Task: find the biaxial strain in the (110) plane at which HgTe (zinc blende) has a mean nearest-neighbour distance of 2.8275 Å (tolerance 0.0006 Å). Method: r2SCAN+D3(BJ)+SOC, in the unnamed code. Runs can be made only at 0, +0.5, +1 and +1.5 %.

Run 1 (+0.5 %): 2.8228 Å.

Result so far: too low. Known relation: stretching a crystal usually moves its atoms apart. Next setting accordingly: +1.5 %. Value: 2.8315 Å.

The last two runs, joined by a straight line, put the target near +1.04 %. Run at +1 %, the closest available: 2.8271 Å.

This is close enough to the target, and the search ends here after three runs.